### A search among crystals that contain scandium for a prescribed minimum direct gap

The target is a minimum direct gap of 3.62 eV, within 0.10 eV, among 12 crystals that contain scandium. The minimum direct gap is obtained for one candidate at a time from r2SCAN calculations in VASP 6.6.1. The following table lists the formation energy of the candidates, taken from earlier calculations.

<table>
<tr><th>candidate</th><th>structure</th><th>formation energy (eV/atom)</th></tr>
<tr><td>ScAlN2</td><td>P4/mmm</td><td>-1.650</td></tr>
<tr><td>LaSc3O6</td><td>Imm2</td><td>-3.774</td></tr>
<tr><td>ScInCu2O4</td><td>C2/m</td><td>-1.968</td></tr>
<tr><td>RbScHf2O6</td><td>P4/mmm</td><td>-3.316</td></tr>
<tr><td>Sc2TiGeO7</td><td>Cm</td><td>-3.201</td></tr>
<tr><td>MgSc2HfO6</td><td>Imm2</td><td>-3.531</td></tr>
<tr><td>Ca2ScNbO6</td><td>P4/mmm</td><td>-3.291</td></tr>
<tr><td>ScAlO3</td><td>R32</td><td>-3.530</td></tr>
<tr><td>ScInO3</td><td>C2/m</td><td>-2.794</td></tr>
<tr><td>ScTaO4</td><td>I4_1/a</td><td>-3.449</td></tr>
<tr><td>LaScAl2O6</td><td>Fm-3m</td><td>-3.421</td></tr>
<tr><td>ScAl2In2N5</td><td>I-4m2</td><td>-1.000</td></tr>
</table>

Earlier results for crystals that contain scandium show that those with a higher formation energy mostly have a smaller minimum direct gap. This guides the choice of candidates.

Starting with ScInCu2O4, the calculation gives a minimum direct gap of 1.58 eV. As the value falls short of the target, the next candidate is chosen with a lower formation energy. This is Sc2TiGeO7 (-3.201 eV/atom), which yields 4.71 eV. A straight line through the last two results puts the target at a formation energy of about -2.772 eV/atom. ScInO3 comes nearest among those left, at -2.794 eV/atom. It gives 3.60 eV. The search is complete, since this crystal meets the target, 3.62 eV.